### Matching a required band gap within crystals that contain aluminium

Which of 13 crystals that contain aluminium has a band gap of 0.806 eV, within 0.100 eV? We calculate the band gap one candidate at a time with r2SCAN in VASP 6.6.1. These calculations start from structures relaxed with PBE.

The following table gives the known mean atomic mass of every candidate.

```
candidate	mean atomic mass (u)
YScAlN3 (I4mm)	33.8
Sc3AlN4 (P-6m2)	27.2
BaHfAl2O6 (R32)	46.6
TaAlO4 (P2/c)	45.3
Al3Ga3As5N (Pmm2)	56.6
AlFe2W (Heusler)	80.6
AlGaS3 (C2/m)	38.6
Al2PN (Pmc2_1)	24.7
Al8Ag2PtRu (C2)	60.6
Ta6AlSi (Pm-3)	142.6
YAl2Ga2N5 (Cm)	35.2
Al4NiCu2Pt (Pmm2)	61.1
AlGa2InSb4 (P-4m2)	96.0
```

Among crystals that contain aluminium, previous calculations indicate that those with a higher mean atomic mass tend to have a smaller band gap. The search uses this trend.

First, AlGa2InSb4 is calculated, yielding 0.232 eV. The value is too low. Next comes AlFe2W, with a lower mean atomic mass of 80.6 u, giving 0.000 eV. AlFe2W departs from the rule of thumb, as its result lies further from the target. Factors beyond mean atomic mass play a role. To raise the result, the search moves to a lower mean atomic mass with Al4NiCu2Pt (61.1 u), which gives 0.000 eV. To raise the result, the search moves to a lower mean atomic mass with AlGaS3 (38.6 u), which gives 1.969 eV. A straight line through the last two results puts the target at a mean atomic mass of about 51.9 u. Of the remaining candidates, Al3Ga3As5N comes nearest (56.6 u) and gives 0.814 eV. The search concludes with this crystal, which matches the target.